### GaInCu2O4 (C2/m): finding the pressure that gives the wanted band gap

Here we look for a pressure that brings the band gap of GaInCu2O4 (C2/m) to 1.014 eV. The tolerance is 0.009 eV. The runs use mBJ in VASP. The structures used here come from an earlier relaxation with r2SCAN. Keep the available settings in mind. They are 0, 2.5, 5 and 7.5 GPa, and nothing in between.

At 0 GPa, the first run gives 0.892 eV. Since the first setting was at the end of the list and gave a value that is too low, the remaining settings all lie on one side. We take 2.5 GPa. The result is 0.956 eV.

A straight line through the last two points meets the target at roughly 4.8 GPa. So we try 5 GPa next. The result is 1.017 eV. Good, that is within the tolerance. No more runs are needed.